We look for a crystal among 10 crystals that contain gallium whose band gap is 2.208 eV, within 0.090 eV. The band gap is calculated with rev-vdW-DF2, using CP2K 2026.2, for one candidate after the other.

For every candidate, the mean atomic mass is already known. It is given in the following table.

| candidate | structure | mean atomic mass (u) |
|---|---|---|
| AlGaIn4Bi4P2 | C222 | 121.2 |
| LaGa3Rh | I4mm | 90.2 |
| Ga2InN3 | Imm2 | 49.4 |
| GaIn3Se2S2 | P3m1 | 79.5 |
| LiGaO2 | I4_1/amd | 27.2 |
| GaInAsP | Pmm2 | 72.6 |
| GaAuCl4 | C2/m | 68.1 |
| GaAuS2 | I-42d | 82.7 |
| GaInSbN | Pmm2 | 80.1 |
| Ga2O3 | R-3c | 37.5 |

The choice of candidate is guided by earlier results for crystals that contain gallium, in which a higher mean atomic mass mostly came with a smaller band gap.

First, we calculate LiGaO2. The result is 2.989 eV. That is too high. Moving to a higher mean atomic mass, we take Ga2InN3, whose mean atomic mass is 49.4 u. Its result is 0.478 eV. From a linear estimate, a mean atomic mass of about 34.1 u should hit the target. Of the remaining crystals, Ga2O3 is closest at 37.5 u, and its result is 2.230 eV. This result meets the tolerance, so this crystal is the one we wanted.